## Finding the biaxial strain in the (001) plane at which SrTi2PbO6 (P4/mmm) attains a chosen minimum direct gap

At what biaxial strain in the (001) plane does SrTi2PbO6 (P4/mmm) reach a minimum direct gap of 2.368 eV, within 0.004 eV? I addressed this with a series of r2SCAN calculations in VASP. Calculations can be carried out only at the following settings: -0.75, 0, +0.75 and +1.5 %.

The first run, at 0 %, gave 2.443 eV.
The result is too high, but one point cannot show the direction of change, so I added a run at -0.75 %. This gave 2.453 eV.
Since the result moved away from the target, I turned to the other side and calculated at +0.75 %, finding 2.405 eV.
The last two runs, joined by a straight line, point to about +1.91 %. At +1.5 %, the closest available setting, I obtained 2.366 eV.
The result agrees with the target within the tolerance, and the search was complete after four runs.